Selection among crystals that contain arsenic by minimum direct gap

Which of the 11 crystals that contain arsenic has a minimum direct gap of 2.493 eV, to within 0.080 eV? Calculations with HSE06 in VASP answer this, taking one candidate at a time. The geometries were taken from a prior relaxation with PBEsol. The mean atomic mass of each candidate is already known and is listed below.

```json
[
  {"candidate": "Al2GaAs2P (Imm2)", "mean atomic mass (u)": 51},
  {"candidate": "Ga4InAs5 (I-4m2)", "mean atomic mass (u)": 77},
  {"candidate": "CsZn4AsN2 (P4/mmm)", "mean atomic mass (u)": 62},
  {"candidate": "KAsF6 (R-3)", "mean atomic mass (u)": 29},
  {"candidate": "Al5Sb3As2 (I-4m2)", "mean atomic mass (u)": 65},
  {"candidate": "ScAl2Ga3As6 (P3m1)", "mean atomic mass (u)": 63},
  {"candidate": "Al5As2P3 (I-4m2)", "mean atomic mass (u)": 38},
  {"candidate": "AlGa4As5 (I-4)", "mean atomic mass (u)": 68},
  {"candidate": "Ca2AuAs (Heusler)", "mean atomic mass (u)": 88},
  {"candidate": "AlInSbAs (Pmm2)", "mean atomic mass (u)": 85},
  {"candidate": "Al2Ga2Sb3As (P-4m2)", "mean atomic mass (u)": 79}
]
```

For crystals that contain arsenic, earlier results indicate that the minimum direct gap is mostly smaller where the mean atomic mass is higher. The search uses this as a guide.

The first candidate is AlInSbAs, with a minimum direct gap of 0.896 eV. Since the value lies below the target, AlGa4As5 is chosen for its lower mean atomic mass of 68 u. It yields 1.589 eV. From a straight line through the two latest results, the mean atomic mass sought is about 46 u, so Al2GaAs2P, whose mean atomic mass of 51 u is nearest among those remaining, is calculated next. It gives 2.439 eV. The tolerance is met, and this crystal is the one looked for. The search took three runs.